At which pressure does the lattice parameter c of Ge (P6_3/mmc) come to 6.64 Å, within 0.01 Å? Calculations with PBE in GPAW 26.7.0 answer this. You may choose from 0, 1.5, 3 and 6 GPa, and no other settings are possible.

Starting at 6 GPa, the result is 6.52 Å. So far the result is too low, and it is known that pressure usually shortens the lattice parameters. The search therefore continues with 3 GPa and obtains 6.60 Å. Drawing a straight line through the last two results gives an estimate of about 1.5 GPa. We run at 1.5 GPa, the nearest available setting, and get 6.65 Å. Since this is within the tolerance, no further runs are needed. In total the search took three runs.